To determine the biaxial strain in the (10-10) plane at which WMoN2 (P-6m2) attains a volume per atom of 10.415 Å³, within 0.010 Å³, a series of PET-MAD-S 1.6 calculations was carried out in UPET 0.3.1. Only the settings 0, +0.8, +1.6 and +2.4 % can be examined, as the runs are restricted to these values.

Starting at +0.8 %, the calculation gives 10.202 Å³.

It is known that stretching a crystal usually gives it more volume. As the result so far was too low, the search continued with +1.6 %, yielding 10.303 Å³.

From the last two runs, a linear estimate puts the target at roughly +2.49 %. The closest setting that can be used is +2.4 %, where the value is 10.411 Å³.

This is close enough to the target of 10.415 Å³, and the search ended after three runs.